At which biaxial strain in the (001) plane does the density of VRh2Sn (I4/mmm) reach 10.00 g/cm³, within 0.01 g/cm³? Calculations with PET-OMat-S in UPET 0.3.1 answer this. Runs can only be done at -0.5, 0, +0.5 and +1 %. Nothing in between is available.

At 0 %, the first calculation yields 10.10 g/cm³. The value so far is too high. Since stretching a crystal usually lowers its density, the next run moves to +0.5 %, which gives 10.05 g/cm³. From a linear estimate through the last two points, the target lies near +1.00 %. The closest available setting, +1 %, yields 10.00 g/cm³. The search ends at +1 %, where the value of 10.00 g/cm³ meets the target of 10.00 g/cm³.